**Finding the strain along [001] under uniaxial stress that gives CoPt3 (Cu3Au type) its wanted magnetocrystalline anisotropy per volume**

This search targets a magnetocrystalline anisotropy per volume of 0.451 MJ/m³, within 0.050 MJ/m³, for CoPt3 (Cu3Au type). The variable is the strain along [001] under uniaxial stress, and PBEsol calculations in VASP 6.6.1 supply each value. Runs are available at -1, -0.5, 0, +0.5 and +1 % and at no other settings.

We begin at 0 % and obtain 0.000 MJ/m³. The first value is too low, but the way up is not yet clear. A run at +0.5 % gives 0.343 MJ/m³. The direction is right, but the step falls short. At +1 %, further along, we obtain 0.595 MJ/m³. The target of 0.451 MJ/m³ falls between the results for +0.5 % and +1 %, and no setting lies between these two. Neither result is within the tolerance. The best available choice is +0.5 %, with 0.343 MJ/m³, while a straight line between the two results reaches the target at about +0.71 %.